Suppose we need the lattice parameter b of BeCl2 (Ibam) to be 10.246 Å, within 0.040 Å. Calculations with rev-vdW-DF2 in VASP tell us which share of Cl replaced by Te achieves this. Calculations are available only at the following settings: 0, 5, 12.5 and 25 %.

A first calculation at 5 % yields 9.880 Å. This is too low, and from one run alone we cannot tell which way to go. A second run at 12.5 % gives 10.267 Å.

At 12.5 % we obtain 10.267 Å, which meets the target. The search needed two runs. Exactly 10.246 Å would correspond, by interpolation between the runs, to about 12.09 %.